The question is which of 13 films with (11-20) faces comes within 0.1 J/m² of a surface energy of 1.7 J/m². Calculations with LDA in Quantum ESPRESSO check one candidate at a time.

Earlier calculations supply the mean nearest-neighbour distances listed here for all candidates.

| candidate | crystal structure | film | mean nearest-neighbour distance (Å) |
|---|---|---|---|
| ScAlN2(11-20) | R3m | 9.7 Å | 1.899 |
| InNi4Sb(11-20) | P-6m2 | 4.2 Å | 2.468 |
| ZnSiAsP(11-20) | R3m | 3.8 Å | 2.210 |
| MgGaInO4(11-20) | R3m | 8.3 Å | 1.937 |
| Zn5Se2S3(11-20) | R3m | 3.8 Å | 2.251 |
| SbAs(11-20) | R3m | 8.1 Å | 2.666 |
| YSc2AlN4(11-20) | R3m | 6.3 Å | 1.996 |
| Cd2TeSe(11-20) | P3m1 | 8.8 Å | 2.611 |
| B2PN(11-20) | R3m | 8.6 Å | 1.621 |
| ScGaN2(11-20) | R-3m | 9.3 Å | 2.019 |
| ZnHgTeSe(11-20) | R3m | 8.5 Å | 2.503 |
| AlInSbAs(11-20) | P3m1 | 8.5 Å | 2.535 |
| KScO2(11-20) | R-3m | 4.8 Å | 2.174 |

Earlier results on films with (11-20) faces guide the selection. Where the mean nearest-neighbour distance is larger, the surface energy is mostly lower. We start with ZnSiAsP(11-20). Its surface energy comes out as 0.7 J/m². The result stays under the target. The next candidate, ScAlN2(11-20), has a smaller mean nearest-neighbour distance (1.899 Å) and gives 1.7 J/m². This crystal is the one the search looks for, and the search ends after two runs.